# Control of volume per atom in TaWN2 (P3m1) by biaxial strain in the (0001) plane

Using PBE in VASP, runs at several settings of the biaxial strain in the (0001) plane are made until the volume per atom of TaWN2 (P3m1) lies within 0.020 Å³ of 12.696 Å³. The available settings are limited to -1.6, -0.8, 0, +0.8 and +1.6 %.

At 0 %, the first run yields 12.575 Å³.

It is known that stretching a crystal usually gives it more volume. With the value so far too low, the search moves to +1.6 %, which yields 12.796 Å³.

A straight line through the two latest runs meets the target at roughly +0.88 %. The next run is therefore at +0.8 %, the nearest available setting, giving 12.688 Å³.

With this result inside the tolerance, the search is complete after three runs.